At what biaxial strain in the (0001) plane does the density of Ga2O3 (R-3c) reach 6.085 g/cm³, within 0.008 g/cm³? Calculations with PBE in VASP 6.6.1 were used to find out. Bear in mind that we can only look at -1, -0.5, 0, +0.5 and +1 %, since those are the settings for which runs can be done here.

The search begins at −0.5 %, which gives 6.199 g/cm³. The value so far is too high. Since stretching a crystal usually lowers its density, the next setting to try is 0 %, which gives 6.160 g/cm³. A straight line through the last two runs reaches the target at about +0.96 %. The nearest available setting is +1 %, which gives 6.080 g/cm³. The search is finished: the result lies within the tolerance, reached in three runs.